### The formation energy of crystals that contain caesium compared with a target value

The task is to find, among 11 crystals that contain caesium, one with a formation energy of -2.7259 eV/atom, to within 0.0700 eV/atom. Each candidate is calculated separately with PBEsol in ABINIT. The mean atomic mass of each candidate is already known and is listed in the table below.

| candidate | mean atomic mass (u) |
|---|---|
| Cs2Pb2Br3Cl3 (P-4m2) | 102.63 |
| Cs2PtSi2 (P-3m1) | 103.41 |
| CsReO4 (I4_1/amd) | 63.85 |
| CsClO3 (Pnma) | 43.27 |
| CsNbF6 (R-3) | 42.48 |
| CsLuS2 (R-3m) | 93.00 |
| CsNbS3 (cubic perovskite) | 64.40 |
| CsRbO (half-Heusler) | 78.13 |
| Cs2HgS2 (Pbam) | 106.11 |
| CsNaGeF6 (F-43m) | 38.06 |
| CsSnF3 (cubic perovskite) | 61.72 |

Earlier data on crystals that contain caesium show a tendency that helps here. Those with a higher mean atomic mass mostly also have a higher formation energy, and the next candidate is chosen accordingly.

The first calculation, for CsRbO, gives a formation energy of -0.9779 eV/atom. Because this is too high, we try CsNaGeF6, which has a lower mean atomic mass (38.06 u), and obtain -2.7052 eV/atom. That is within the tolerance of the target, and this crystal is the one we wanted.